Screening nitrogen-doped crystals by substitution energy

The aim is to find, among 13 nitrogen-doped crystals, one with a substitution energy of -3.21 eV to within 0.30 eV. Each candidate was calculated in turn with SevenNet-l3i5 in SevenNet. The change in volume per atom of each candidate is already known from earlier calculations:

```
candidate	crystal structure	defect	change in volume (%)
IrO2	Pa-3	N-doped, cell of 24 atoms	0.19
RhO2	P4_2/mnm	N-doped, cell of 24 atoms	0.73
MgTa2O6	Pmn2_1	N-doped, cell of 36 atoms	0.77
ZnO	P4_2/mnm	N-doped, cell of 32 atoms	-0.08
YScO3	R32	N-doped, cell of 30 atoms	0.45
YTaC2	R-3m	N-doped, cell of 28 atoms	-0.31
Al2O3	R-3c	N-doped, cell of 40 atoms	0.65
Si5SnC6	P3m1	N-doped, cell of 36 atoms	-0.50
MgZn3O4	Cm	N-doped, −2.4% biaxial strain in the (11-20) plane, cell of 32 atoms	0.33
Zr4Pd2O	Fd-3m	N-doped, cell of 28 atoms	-0.14
ZrHfAl4C5	R3m	N-doped, cell of 33 atoms	-0.92
ZrC	P6_3/mmc	N-doped, cell of 32 atoms	-0.66
Mg3Zn2CdO6	P3m1	N-doped, cell of 36 atoms	-0.22
```

For nitrogen-doped crystals, earlier results show that a larger change in volume per atom mostly goes with a higher substitution energy. The choice of candidate follows this. For N-doped Mg3Zn2CdO6, the first candidate, the substitution energy is 3.98 eV. The result is above the target, so we moved to N-doped ZrHfAl4C5, whose change in volume per atom is smaller at -0.92 %. It gives -3.02 eV. This is the crystal sought, so the search ends here.